Here we ask which of 12 crystals that contain aluminium comes within 0.04 mₑ of an effective electron mass of 0.42 mₑ. Calculations with AM05 in SIESTA are run for one candidate after another. The atomic positions and cell shapes were relaxed in advance, using PBEsol.

Earlier calculations provide the minimum direct gap of every candidate, as listed here.

```
candidate           minimum direct gap (eV)
LuAlGa2O6 (R3)                         3.29
BaAlGaH2O3 (P-62c)                     2.72
MgAlGaO4 (Imma)                        3.93
BaHfAl2O6 (Imm2)                       3.80
LaAlO3 (P-3m1)                         2.74
CaHfAl2O6 (Imm2)                       4.12
AlInO3 (R3c)                           2.42
AlGa3In2P6 (P3m1)                      0.84
YAl2GaN4 (Pmmm)                        1.97
AlInO3 (R-3c)                          2.14
ScAl2GaN4 (Cm)                         3.33
Al2GaIn2As5 (R3m)                      0.31
```

Earlier results show that, for crystals that contain aluminium, the effective electron mass is mostly larger where the minimum direct gap is larger. This is the rule we use to pick candidates.

We begin with AlInO3 (R3c), which gives 0.29 mₑ. The result is below the target. We therefore move to a larger minimum direct gap and try LaAlO3 (2.74 eV), which gives 0.44 mₑ. That makes this crystal the one we wanted, and the search is done.